This experiment determines, with TPSS in VASP 6.6.1, the pressure at which Si5Ge (I-4m2) has a lattice parameter a within 0.0030 Å of 3.8679 Å. Only the settings 0, 1, 2 and 4 GPa are available for the calculations.

The first run is made at 2 GPa and gives 3.8592 Å.

At this stage the result is too low, and pressure usually shortens the lattice parameters. Setting 0 GPa is therefore run next. It gives 3.8872 Å.

Drawing a straight line through the two latest results puts the target near 1.4 GPa, so the next run is at 1 GPa. It gives 3.8729 Å.

At this point the search stops without success. The results for the adjacent settings 1 GPa and 2 GPa lie on either side of the target of 3.8679 Å, but neither is within the tolerance. Setting 1 GPa is the closer, with 3.8729 Å. Drawing a straight line between the two results gives about 1.4 GPa for the target.